Target minimum direct gap of ZnCdSeS (P3m1): scan over biaxial strain in the (0001) plane

At which biaxial strain in the (0001) plane does the minimum direct gap of ZnCdSeS (P3m1) come to 0.647 eV, within 0.005 eV? Runs with PBEsol in SIESTA were made to find out. The set of settings was fixed in advance at -2.25, -1.5, -0.75 and 0 %, so runs could be made at these values only.

The run at 0 % came first and gave 0.716 eV. After the first run at an extreme setting gave a value that was too high, the search was limited to settings on one side. The result for -0.75 % was 0.686 eV. The last two runs, joined by a straight line, met the target near -1.73 %. The next run used -1.5 %, as near as was available, and gave 0.649 eV. With this the target was reached within the tolerance. The search took three runs in total.